## Tuning the density of NiAuSn8 (C222) by biaxial strain in the (001) plane

I look for the biaxial strain in the (001) plane that gives NiAuSn8 (C222) a density of 8.63 g/cm³, within 0.02 g/cm³. Method: PBEsol, run in VASP. The available settings are -3, -2, -1 and 0 %, and nothing in between.

Starting point 0 %. Result: 8.52 g/cm³. So far the result is too low. I know that stretching a crystal usually lowers its density. That points to −2 %, and there I got 8.76 g/cm³. Drawing a straight line through the last two results, I expect the target at about −0.9 %. At −1 %, the nearest setting, the result is 8.64 g/cm³. This result is within the tolerance, so no further runs are needed.